A crystal of the required bulk modulus among crystals of space group Pm-3m

The target was a bulk modulus of 29.70 GPa, with a tolerance of 3.00 GPa, and the candidates were 10 crystals of space group Pm-3m. Each run used PBEsol in VASP and covered a single candidate.

Earlier calculations had given the volume per atom for every candidate. These values are collected in the following table.

```
candidate  volume per atom (Å³)
Sr3PbO                    26.92
Ca3AsN                    20.90
Sr3MgO4                   15.50
YPb3S4                    24.58
Ti3InGe                   20.28
ZrV3N4                     9.46
Li8Te3S                   20.38
Rb3KBr4                   39.03
Mg4N                      16.85
ZnSn3Te4                  29.06
```

The choice was guided by earlier results for crystals of space group Pm-3m: among them, a larger volume per atom mostly came with a lower bulk modulus. A first run was made for Mg4N, giving 64.98 GPa. Since the last result was too high, a candidate with a larger volume per atom was taken. For Li8Te3S (20.38 Å³), 30.30 GPa was obtained. This crystal fell within the tolerance, so the search was complete after two runs.